Which of 12 crystals that contain zinc has an effective electron mass of 0.911 mₑ, within 0.020 mₑ? Candidates were calculated one at a time using PBEsol in CP2K 2026.2. The crystal structures had been relaxed with PBE beforehand. From earlier calculations, the minimum direct gap was available for every candidate:

| candidate | minimum direct gap (eV) |
|---|---|
| MgZnSn2O6 (R3) | 1.80 |
| ZnSn2PbO4 (I4mm) | 1.59 |
| ZnCd3Te2Se2 (Cmm2) | 0.33 |
| MgZnGe2O6 (R3) | 2.65 |
| Zn4CdS5 (I-4m2) | 1.48 |
| ZnTeO4 (P2/c) | 0.70 |
| Zn8Te3Se3S2 (Pm) | 0.30 |
| Zn4PbS5 (I-4m2) | 1.52 |
| Zn2HgPbTe4 (Cm) | 1.12 |
| MgZn4S5 (I-4m2) | 1.97 |
| ZnSiO3 (Cm) | 0.74 |
| Ta2ZnO6 (P4_2/mnm) | 2.72 |

Among crystals that contain zinc, earlier data showed minimum direct gap and effective electron mass mostly rising together: a larger minimum direct gap usually meant a larger effective electron mass. Candidates were picked accordingly.

Run one was done for ZnCd3Te2Se2 and gave 0.039 mₑ. With the result too low, the search moved to a larger minimum direct gap: Ta2ZnO6 (2.72 eV), which gave 0.917 mₑ. The result met the target of 0.911 mₑ within the tolerance, so this was the crystal being sought.